# Finding the pressure that sets the lattice parameter a of La2Y2Si3 (P-6m2)

Question: at which pressure does the lattice parameter a of La2Y2Si3 (P-6m2) reach 4.7566 Å, within 0.0070 Å? We answer this with r2SCAN calculations in VASP 6.6.1. Runs are only possible at 0, 1.5, 3 and 4.5 GPa.

We start at 0 GPa. The result is 4.7723 Å. The last result is too high. The relevant physics is that pressure usually shortens the lattice parameters. 3 GPa lies on the side this suggests. Its result is 4.7091 Å.

The runs at 0 GPa and 3 GPa lie on either side of the target. A run at 1.5 GPa, between them, gives 4.7390 Å. The search ends without a match. The target, 4.7566 Å, falls between the results for the neighbouring settings 0 GPa and 1.5 GPa. Both miss it by more than the tolerance. 0 GPa comes closest, at 4.7723 Å. Interpolating linearly gives about 0.7 GPa.